## Finding the pressure that gives CaAg2S2 (P-3m1) the wanted minimum direct gap

I want to find the pressure at which CaAg2S2 (P-3m1) has a minimum direct gap of 0.71 eV, to within 0.02 eV. The runs use LDA in Elk. The structures used here come from earlier relaxations with HSE06. For reference, the settings that can be run are 0, 5, 10 and 20 GPa. Values in between cannot be computed directly.

At 0 GPa the result is 0.61 eV. Only one direction is open now. The first run used the setting at the edge of the range and fell short, so the next run uses 5 GPa. Its result is 0.72 eV. The target of 0.71 eV is now met within the tolerance, so the search ends after two runs.